We search 11 crystals of four elements for a formation energy of -0.87 eV/atom within 0.09 eV/atom, running SevenNet-0 in SevenNet on one candidate after another.

The mean atomic mass is known beforehand for each candidate:

| candidate | mean atomic mass (u) |
|---|---|
| Zn3In2GeO8 (Cm) | 45 |
| CsTiSeO (Pmm2) | 69 |
| TaMnMoP3 (R3) | 71 |
| LuY2ClO4 (P4/mmm) | 57 |
| Ti4Co3Ni5Sn4 (P-43m) | 71 |
| Bi4TeSO4 (Cmmm) | 106 |
| ScAlAg2O4 (P-3m1) | 44 |
| TaNb5As2P4 (Imm2) | 77 |
| SrZr2PbO6 (R3m) | 57 |
| RbNaBeF4 (P6_3) | 28 |
| SrZr2PbO6 (P4mm) | 57 |

Earlier results for crystals of four elements show that a higher mean atomic mass mostly goes with a higher formation energy. This guides the choice of the next candidate.

First, LuY2ClO4 yields -3.28 eV/atom. The result falls short of the target. We move to a higher mean atomic mass and take Bi4TeSO4 (106 u), which yields -0.96 eV/atom. This crystal satisfies the target of -0.87 eV/atom within the tolerance, and the search closes after two runs.